Finding a crystal with a set Debye temperature among crystals that contain selenium

The task was to find, among 13 crystals that contain selenium, one whose Debye temperature was 229.86 K within 7.00 K. Candidates were calculated one at a time with PET-OMat-S in UPET 0.3.1. The known mean atomic mass of all candidates is given below.

```json
[
  {"candidate": "Cd5Se4S", "structure": "Imm2", "mean atomic mass (u)": 91},
  {"candidate": "LiNiSeS", "structure": "P3m1", "mean atomic mass (u)": 44},
  {"candidate": "Ni2SeS", "structure": "P-6m2", "mean atomic mass (u)": 57},
  {"candidate": "CdAg2SiSe2S2", "structure": "C2", "mean atomic mass (u)": 72},
  {"candidate": "Na2Zn2SeC", "structure": "P4mm", "mean atomic mass (u)": 45},
  {"candidate": "SnPb4TeSe4", "structure": "R3m", "mean atomic mass (u)": 139},
  {"candidate": "Mg7Te5Se2", "structure": "R3m", "mean atomic mass (u)": 69},
  {"candidate": "Mg3Zn3Se4S2", "structure": "Pmn2_1", "mean atomic mass (u)": 54},
  {"candidate": "Mg6Te5Se", "structure": "P31m", "mean atomic mass (u)": 72},
  {"candidate": "Zn3SeS2", "structure": "P3m1", "mean atomic mass (u)": 57},
  {"candidate": "Li8Se3S", "structure": "Pm-3m", "mean atomic mass (u)": 27},
  {"candidate": "ZnAl4As4Se", "structure": "R3m", "mean atomic mass (u)": 55},
  {"candidate": "TlSe", "structure": "I4/mcm", "mean atomic mass (u)": 142}
]
```

In earlier results for crystals that contain selenium, the Debye temperature was mostly lower when the mean atomic mass was higher. The candidates were chosen with this in mind. The first candidate was Li8Se3S, with a Debye temperature of 395.61 K. The value exceeded the target, so we moved to a higher mean atomic mass and took Cd5Se4S (91 u), which gave 188.51 K. The result was below the target, so CdAg2SiSe2S2 came next, at a lower mean atomic mass of 72 u. It gave 206.28 K. From a straight line through the two latest results, the target lay near a mean atomic mass of 47 u. We took Na2Zn2SeC, at 45 u, and obtained 229.21 K. This was the crystal the search had been looking for, found after four runs.